At which pressure does ZnGeN2 (Ima2) reach a change in volume per atom of -5.76 %, within 1.00 %? I worked this out with PET-OMat-S calculations in UPET. Only 5, 10, 15 and 20 GPa are available as settings for these runs.

First I tried 15 GPa and got -16.68 %.

Since the value was too low and a single run gives no direction, I tried 5 GPa next and got -5.96 %.

With that, the target of -5.76 % is met within the tolerance, and the search is done.